This section describes how I searched 8 sheets that contain germanium for an energy above the bulk of 0.39 J/m² (within 0.01 J/m²), computing the energy above the bulk for each candidate in turn with MACE-MPA-0+D3(BJ) in MACE 0.3.16. For reference, the candidates and their mean nearest-neighbour distance, known from earlier calculations, are:

```
candidate,form,mean nearest-neighbour distance (Å)
InGeTe3,single layer,2.6359
Ge2CO2,3 layers,1.8622
Ge3As2P,single layer,2.4045
GeSnBi4Se8,2 layers,2.8335
GeSnSb4Te8,single layer,2.9671
Ge2AsP,2 layers,2.4012
Y2GeI2,2 layers,2.9839
GeSn2Se6,single layer,2.6467
```

Among sheets that contain germanium, a larger mean nearest-neighbour distance has mostly gone with a lower energy above the bulk in earlier results, and I chose candidates accordingly.

Starting with GeSnBi4Se8, I obtain 0.36 J/m².

Because this is too low, I picked GeSn2Se6 next, with a smaller mean nearest-neighbour distance (2.6467 Å). The calculation yields 0.38 J/m².

With this result, the crystal meets the target value 0.39 J/m², and no further candidates were needed.